Screening crystals that contain beryllium by density

Which crystal, of 12 crystals that contain beryllium, reaches a density of 2.559 g/cm³, within 0.200 g/cm³? Candidates are calculated singly with PET-OMat-S in UPET. The mean atomic mass of each candidate is already known:

| candidate | structure | mean atomic mass (u) |
|---|---|---|
| LiMnBe3Au3 | R3 | 85.0 |
| Zn2BeSe2S | P3m1 | 55.0 |
| Be2GaCo4Ge | R-3m | 49.5 |
| Be2CdTe3 | C222 | 85.5 |
| CaBe2AsP | C2/m | 32.8 |
| TaBe12 | I4/mmm | 22.2 |
| Sc2BeP2Te | P-6m2 | 48.1 |
| BeCd2PbSe4 | Pmm2 | 94.6 |
| Be3CdO4 | I-42m | 25.4 |
| Be12Ni | I4/mmm | 12.8 |
| BeSe | NiAs type | 44.0 |
| Be4SeS3 | P-43m | 26.4 |

Among crystals that contain beryllium, a higher mean atomic mass has mostly gone with a higher density in earlier results. The choice follows this trend. For Be2GaCo4Ge, the first candidate, the density comes out as 7.917 g/cm³. The result exceeds the target, so a crystal with a lower mean atomic mass follows. Be12Ni, with 12.8 u, gives 2.608 g/cm³. That matches 2.559 g/cm³ within the tolerance. The search stops after two runs.